## Screening of crystals of space group C2/m that contain oxygen for a target value of band gap

This search concerns 10 crystals of space group C2/m that contain oxygen, of which one with a band gap within 0.100 eV of 2.443 eV is to be found. Each candidate is evaluated separately in CP2K with LDA. The table below lists the mean nearest-neighbour distance of the candidates, as determined in earlier calculations.

| candidate | mean nearest-neighbour distance (Å) |
|---|---|
| ZnGe2O3 | 1.98 |
| Cd2Sn3O8 | 2.06 |
| NaBiO3 | 2.16 |
| Y2InCu3O6 | 1.91 |
| AlGaO3 | 1.79 |
| Al4GeO8 | 1.78 |
| In4GeO8 | 1.99 |
| Ga2O3 | 1.86 |
| Ga4GeO8 | 1.84 |
| ScGaCu2O4 | 1.87 |

In earlier results for crystals of space group C2/m that contain oxygen, the mean nearest-neighbour distance and the band gap mostly move in opposite directions: a larger mean nearest-neighbour distance goes with a smaller band gap. This trend is used in selecting the next candidate.

1. Starting with Y2InCu3O6, a value of 1.922 eV was obtained.
2. As the last result is too low, Ga4GeO8, with a smaller mean nearest-neighbour distance (1.84 Å), was calculated next and gave 2.305 eV.
3. A straight line through the last two results put the target at a mean nearest-neighbour distance of about 1.81 Å. Of the remaining candidates, AlGaO3 came nearest (1.79 Å) and gave 3.462 eV.

The search was ended without a match. On the basis of the results so far and the rule that guided the search, the wanted crystal is expected to have a mean nearest-neighbour distance between 1.79 Å and 1.84 Å, but none of the untried candidates falls in that range. The closest result was obtained for Ga4GeO8, at 2.305 eV.